Finding the strain along [0001] under uniaxial stress that gives SiO2 (P6_222) a chosen band gap

This section describes a search: at which strain along [0001] under uniaxial stress does the band gap of SiO2 (P6_222) come to 5.93 eV, within 0.01 eV? The calculations were done with PBE+D3(BJ), using GPAW 26.7.0. All structures used here were first relaxed with r2SCAN. We can run the calculation at 0, +1, +2 and +3 %, and at no other setting.

The first run, at 0 %, gives 5.96 eV. Because the first run already sat at the end of the range and came out too high, every remaining setting lies on one side of it. We therefore continued with +1 % and obtained 5.92 eV. Since this is within the tolerance, we stop here.